Dependence of the minimum direct gap of BeCd3SeS3 (R3m) on shear strain between [1-100] and [11-20]

The question addressed was at what shear strain between [1-100] and [11-20] the minimum direct gap of BeCd3SeS3 (R3m) would be 2.743 eV, with a tolerance of 0.005 eV. It was answered by a series of mBJ calculations in VASP. The atomic positions and cell shapes were taken from an earlier relaxation with r2SCAN. The calculations were restricted to 0, +1.5, +3 and +4.5 %, and no other settings were available.

Starting at 0 %, the calculation gave a value of 2.769 eV. Because the opening run sat at an extreme of the range and its result exceeded the target, the search continued from the one side left open. Setting +3 % was tried next and yielded 2.706 eV. The last two results, joined by a straight line, pointed to roughly +1.2 %. Since +1.5 % was the nearest available setting, the run was made there, giving 2.740 eV. The value was within the tolerance, so the search concluded after three runs.

The runs were made in the order shown in the table below.

```
strain (%)  minimum direct gap (eV)
0                             2.769
3                             2.706
1.5                           2.740
```